This brief looks among 13 crystals of three elements for one with a maximum zone-centre phonon frequency without LO shift of 410.7 cm⁻¹, with a tolerance of 10.0 cm⁻¹. Runs use PBE+D3(BJ) in VASP, one candidate at a time.

Earlier calculations give the bulk modulus of each candidate:

```
candidate  structure  bulk modulus (GPa)
YIO           P4/nmm               36.36
CdSnBr6           R3               13.17
TiTaSe4        P-6m2               50.58
AgSbBr4         P2/m               15.98
ZnSnS3          P3m1               28.01
HgPBr             Cm               28.35
HgICl          P-4m2               15.91
LiBiI4          C2/m               14.86
InSbSe3          R3m               37.86
TiPBr           P3m1               36.48
B2PN              Cm              192.99
W2TeS3        Pmc2_1               58.52
MgZnBr4         P2/m               21.76
```

For crystals of three elements, earlier results show bulk modulus and maximum zone-centre phonon frequency without LO shift mostly rising together: a higher bulk modulus usually means a higher maximum zone-centre phonon frequency without LO shift. I pick candidates accordingly. I start with TiPBr, which gives 389.9 cm⁻¹. Below the target, so the next candidate should have a higher bulk modulus. InSbSe3, at 37.86 GPa, gives 204.5 cm⁻¹. InSbSe3 moved the result further from the target, so the bulk modulus alone is not a reliable guide. Since the value falls short, I move to a higher bulk modulus and choose W2TeS3 (58.52 GPa). The result is 411.7 cm⁻¹. This crystal meets the target, which ends the search after three runs.